## Finding the right pressure for a target mean nearest-neighbour distance in Ga2S3 (Imm2)

Using LDA in VASP 6.6.1, I looked for the pressure at which the mean nearest-neighbour distance of Ga2S3 (Imm2) equals 2.2130 Å to within 0.0010 Å. I could only run the calculations at 0, 2, 4 and 6 GPa, so the answer has to come from those settings.

I began with 0 GPa, which gives 2.2324 Å.

So far the value was too high. It is well established that pressure usually brings the atoms closer together, so the next setting to try was 2 GPa, and it gave 2.2224 Å.

Fitting a straight line to the last two runs points to about 3.9 GPa. The nearest setting, 4 GPa, gives 2.2135 Å.

That result lies within the tolerance, so three runs were all it took.

For completeness, here are all the runs described above, in the order I made them.

| pressure (GPa) | mean nearest-neighbour distance (Å) |
|---|---|
| 0 | 2.2324 |
| 2 | 2.2224 |
| 4 | 2.2135 |